### Selecting from crystals that contain aluminium by electron mean free path at 300 K

We look among 8 crystals that contain aluminium for one whose electron mean free path at 300 K equals 13.73 nm to within 0.60 nm. Each candidate in turn receives a PBEsol calculation in the unnamed code.

Earlier calculations give the Drude plasma energy of each candidate, as the following table lists.

```
candidate   structure  Drude plasma energy (eV)
LaAl2Ge2        P-3m1                     4.401
SrAl4          I4/mmm                     4.389
Al3CuRu2       P4/mmm                     5.156
TiTaAlMo         P4mm                     3.154
LuAl3      Cu3Au type                     6.117
Hf2Al3Rh         R-3m                     3.794
AlCuRu2         I-4m2                     4.158
Al3Cu2Ru       P4/mmm                     5.511
```

Among crystals that contain aluminium, a higher Drude plasma energy mostly goes with a longer electron mean free path at 300 K, as earlier results show. The search uses this relation to choose its candidates. We begin with LuAl3, which gives 18.74 nm. Too high a value calls for a lower Drude plasma energy. With 4.401 eV, LaAl2Ge2 fits, and its calculation yields 8.28 nm. A linear estimate from the last two results places the target near a Drude plasma energy of 5.295 eV. We take Al3CuRu2, the closest of those left at 5.156 eV, and obtain 16.23 nm. This search does not reach its target of 13.73 nm. After three runs, the results and the guiding rule confine the Drude plasma energy of the wanted crystal to values between 4.401 eV and 5.156 eV, a range that no untried candidate occupies. The value nearest to it is 16.23 nm, obtained for Al3CuRu2.